### A worked example: the ionisation energy of CdTe (wurtzite) as a function of the thickness of a film with (11-20) faces

Using PBE in the unnamed plane-wave code, we will search for the thickness of a film with (11-20) faces at which the ionisation energy of CdTe (wurtzite) comes to 5.37 eV, allowing a deviation of 0.01 eV. Keep in mind that runs can only be done at the following settings: 7, 9.3, 11.7 and 14 Å.

Our first try is at 9.3 Å, and it gives 5.43 eV. Since the result is too high and a single run cannot show the direction, we try 7 Å next, which gives 5.49 eV.

The result got worse, which means the direction was wrong. A run at 14 Å, on the other side, gives 5.35 eV. Because the target sits between the values at 9.3 Å and 14 Å, the next setting is 11.7 Å, which yields 5.37 eV. Since this lies within the tolerance, no further runs are needed.